Among 8 crystals with the zinc-blende structure that contain carbon, we look for one whose elastic constant C11 is 195 GPa, give or take 3 GPa, using PET-OMat-S in UPET 0.3.1 to calculate one candidate after another.

The following table lists the mean nearest-neighbour distance of the candidates, known from earlier calculations.

\begin{tabular}{lr}
\hline
candidate & mean nearest-neighbour distance (Å) \\
\hline
TaC & 2.0937 \\
ZrC & 2.2054 \\
NbC & 2.1054 \\
SnC & 2.2006 \\
TiC & 2.0507 \\
HfC & 2.1803 \\
SiC & 1.8949 \\
WC & 2.0356 \\
\hline
\end{tabular}

Earlier results for crystals with the zinc-blende structure that contain carbon show that those with a larger mean nearest-neighbour distance mostly have a lower elastic constant C11. This guides the choice of the next candidate. The search starts with TiC, whose elastic constant C11 turns out to be 204 GPa. The value is above the target, so the next choice is TaC, with a larger mean nearest-neighbour distance of 2.0937 Å, and it gives 280 GPa. Here the rule of thumb fails: TaC takes the result away from the target. Clearly the mean nearest-neighbour distance is not the whole story, and the search goes on. Since the result is too high, the search turns to ZrC, whose mean nearest-neighbour distance is larger at 2.2054 Å. Its result is 170 GPa. A straight line through the last two results puts the target at a mean nearest-neighbour distance of about 2.1800 Å. Of the crystals left, HfC comes nearest, at 2.1803 Å, and gives 195 GPa. That is close enough to the target to end the search, after four runs, with this crystal.